We ask which of 12 films that contain arsenic has an ionisation energy of 5.571 eV, within 0.020 eV. We compute the ionisation energy for one candidate at a time with SCAN in VASP 6.6.1. Structural relaxation preceded these calculations and used PBEsol. The table gives the band gap of the candidates, taken from earlier calculations.

| candidate | crystal structure | film | band gap (eV) |
|---|---|---|---|
| Mg2AsCl(11-20) | R3m | 8.7 Å | 1.264 |
| Ga3Sb2As(100) | I-4m2 | 8.5 Å | 0.514 |
| AlIn2AsP2(11-20) | P3m1 | 4.1 Å | 2.084 |
| AlGa3AsP3(11-20) | R3m | 7.8 Å | 1.403 |
| In3As2P(100) | Imm2 | 8.5 Å | 1.246 |
| Al5AsP4(100) | I-4 | 17.4 Å | 0.709 |
| AlAs(10-10) | wurtzite | 6.9 Å | 1.831 |
| LiInAsCl(11-20) | R3m | 8.4 Å | 1.891 |
| MgGeAs2(010) | Pna2_1 | 4.2 Å | 1.442 |
| BAs(110) | zinc blende | 21.9 Å | 0.510 |
| InAs(110) | – | 11 Å, As at the surface | 0.865 |
| Ga3AsP2(100) | I-4m2 | 5.8 Å | 0.416 |

The choice of candidates follows a trend in earlier results for films that contain arsenic. There, a larger band gap mostly comes with a higher ionisation energy.

The search begins with AlAs(10-10). Its ionisation energy is 5.638 eV. This exceeds the target. The next candidate has a smaller band gap. We choose MgGeAs2(010), with 1.442 eV, which yields 5.615 eV. Fitting a straight line to the last two results gives a band gap of about 0.698 eV. Of the candidates left, Al5AsP4(100) lies closest with 0.709 eV. The calculation returns 5.354 eV. We draw a straight line through the last two results. It places the target near a band gap of 1.318 eV. The nearest remaining candidate, Mg2AsCl(11-20) at 1.264 eV, gives 5.484 eV. Since the value is below the target, we try AlGa3AsP3(11-20), with a larger band gap of 1.403 eV. This gives 5.582 eV. The target, 5.571 eV, is thus met by this crystal. In total the search took five runs.